# GaInSbN (R3m): choice of biaxial strain in the (0001) plane for a target volume per atom

At what biaxial strain in the (0001) plane does the volume per atom of GaInSbN (R3m) reach 22.2 Å³, within 0.1 Å³? Calculations with PBEsol in SIESTA 5.4.2 answer this. Only -1, 0, +1 and +2 % can be used as settings.

The first run, at 0 %, gives 21.9 Å³. The last result was too low. The choice of the next setting follows from the fact that stretching a crystal usually gives it more volume. That setting is +2 %. It yields 22.6 Å³. The last two points, joined by a straight line, meet the target at about +0.9 %. The closest setting on offer is +1 %. There the value is 22.2 Å³. This is within the tolerance of the target. The search ends.